We want to find the biaxial strain in the (001) plane at which CaLi2GeO4 (I-42m) has a density of 3.57 g/cm³, give or take 0.01 g/cm³. The runs use r2SCAN in VASP. The set of settings that can be run is fixed to 0, +1.5, +3 and +4.5 %.

We start at +1.5 % and get 3.62 g/cm³. So far the value is too high, and stretching a crystal usually lowers its density. That points to +3 % as the next setting, and it gives 3.57 g/cm³. This is within the tolerance of the target, so the search stops here.